Selecting from films with (010) faces by electron affinity

Using VASP with r2SCAN, we go through 9 films with (010) faces, one at a time, to find an electron affinity of 5.1 eV within 0.1 eV. The geometries used here come from an earlier relaxation with PBEsol.

Earlier calculations give the band gap of each candidate, listed below.

| candidate | crystal structure | film | band gap (eV) |
|---|---|---|---|
| Si2N2O(010) | Cmc2_1 | 5.5 Å | 3.12 |
| PtI2(010) | P2_1/c | 12.8 Å | 0.58 |
| Al5InP6(010) | Cm | 17.6 Å | 1.45 |
| LiC(010) | Immm | 9.6 Å | 3.30 |
| Bi2Sb2Te5Se(010) | Cm | 8.6 Å | 0.81 |
| Mg2ZnHg2Te5(010) | Cm | 6.8 Å | 1.82 |
| La3B3S2O7(010) | – | 8 Å, S at the surface | 2.30 |
| AlInB2Sb4(010) | Cm | 4.0 Å | 1.18 |
| NaLiS2(010) | C2/m | 11.4 Å | 1.41 |

Earlier results give us a hint for films with (010) faces. Those whose band gap is larger mostly have an electron affinity that is smaller, so we pick candidates with that in mind. We start with LiC(010), whose electron affinity comes out as 3.1 eV. With the result below the target, the next choice is PtI2(010), which has a smaller band gap of 0.58 eV. Its result is 5.1 eV. This is close enough, so the search ends with this crystal after two runs.